Elastic constant C33 as a selection criterion for crystals that contain gallium

Calculations with PET-OMAD-S in UPET are carried out on 14 crystals that contain gallium, one at a time, to find one with an elastic constant C33 of 189 GPa, within 10 GPa. For all candidates, the volume per atom has already been calculated. The values are collected below.

```
candidate,volume per atom (Å³)
Ga4SbAs2P (R3m),23.4
Hf3Ga2Cu4 (P-62m),15.3
Ga5As2PN2 (R3m),17.3
VGaS2 (R-3m),17.0
Ga6Sb2AsP3 (P3m1),23.1
SrGa2Pt3 (P6/mmm),18.0
Al2Ga2SbP3 (P3m1),22.2
Ga4C3 (R-3m),12.3
YGa2 (P6/mmm),20.2
Ga3AlN4 (P3m1),11.2
ZnGa4As4S (R3m),22.1
Ga2CoRu (P4/mmm),12.5
BaLi2Ga2 (I4/mmm),23.2
BaAlGa (P-6m2),28.9
```

Among crystals that contain gallium, a larger volume per atom has mostly been found together with a lower elastic constant C33 in earlier results, and the search is directed accordingly.

The search begins with Al2Ga2SbP3. Its elastic constant C33 is calculated to be 153 GPa. The value lies below the target. The search therefore moves to YGa2, whose volume per atom of 20.2 Å³ is smaller, and obtains 101 GPa. Against the expected trend, YGa2 lies further from the target than before. The volume per atom evidently does not determine the result alone, and the search proceeds. Being below the target, this result points to a crystal with a smaller volume per atom. VGaS2, whose volume per atom is 17.0 Å³, gives 107 GPa. Since the result falls short of the target, the next candidate should have a smaller volume per atom. Ga2CoRu, at 12.5 Å³, is selected and yields 299 GPa. On a linear estimate from the last two results, the target corresponds to a volume per atom of about 15.1 Å³. The candidate nearest to this is Hf3Ga2Cu4, at 15.3 Å³, and the calculation gives 187 GPa. Hf3Ga2Cu4 meets the target with 187 GPa, after five runs.